The density of crystals of space group Cm: a targeted search

Which of 12 crystals of space group Cm has a density of 7.78 g/cm³, within 0.10 g/cm³? The density was calculated for one candidate at a time with PBEsol in VASP. The mean atomic mass is available for all candidates and is tabulated here.

```json
[
  {"candidate": "AlAs2N3", "mean atomic mass (u)": 36.47},
  {"candidate": "AlInB4N6", "mean atomic mass (u)": 22.42},
  {"candidate": "SnPb3Te2Se2", "mean atomic mass (u)": 144.18},
  {"candidate": "CoNi2RhRu", "mean atomic mass (u)": 76.06},
  {"candidate": "Zn3HgSe4", "mean atomic mass (u)": 89.08},
  {"candidate": "AlIn2BSbAs3", "mean atomic mass (u)": 76.74},
  {"candidate": "Sn4Te3SeS4", "mean atomic mass (u)": 88.74},
  {"candidate": "Si7Ge3Pb2", "mean atomic mass (u)": 69.07},
  {"candidate": "Al3Ga4Sb3N4", "mean atomic mass (u)": 55.80},
  {"candidate": "GaAgTeSe", "mean atomic mass (u)": 96.04},
  {"candidate": "In2B3Sb3As2", "mean atomic mass (u)": 77.72},
  {"candidate": "Al5Ni2Cu2Ir", "mean atomic mass (u)": 57.16}
]
```

Earlier results for crystals of space group Cm show that those with a higher mean atomic mass mostly have a higher density. This tendency guides the choice of the next candidate.

The search begins with AlInB4N6, which gives 4.71 g/cm³. To raise the result, a candidate with a higher mean atomic mass is needed. AlIn2BSbAs3, at 76.74 u, gives 5.25 g/cm³. The value lies below the target. SnPb3Te2Se2, whose mean atomic mass is higher at 144.18 u, is therefore calculated next and gives 7.79 g/cm³. Since the value is within the tolerance, this crystal is identified as the one sought, and no further candidates need to be examined.